The share of Si replaced by Ru at which the maximum gap near the Fermi level of Si2N2O (Cmc2_1) reaches 6.0 eV, within 0.2 eV, was determined from sX-LDA calculations performed with VASP 6.6.1. The atomic positions and cell parameters had been optimized with HSE06 before these calculations were performed. The available settings are restricted to 0, 6.25, 12.5 and 25 %.

The search was started at 12.5 %, where 2.6 eV was found. The first result is below the target, so a second point at 0 % was calculated to find the direction of change. A value of 6.0 eV was obtained. This result agrees with the target within the tolerance, so that no further runs were required.